Tuning the maximum zone-centre vibration frequency of CuI (zinc blende) by share of Cu replaced by Ag

Goal: find the share of Cu replaced by Ag at which the maximum zone-centre vibration frequency of CuI (zinc blende) equals 135 cm⁻¹ to within 2 cm⁻¹. Method: WC calculations in SIESTA. The available settings are 0, 25, 50, 75 and 100 %. Values between them cannot be run.

We start at 75 %. The result is 157 cm⁻¹. This is too high. One run does not show which direction to go, so a second run is made at 100 %. It gives 135 cm⁻¹. This is within the tolerance, so the search ends.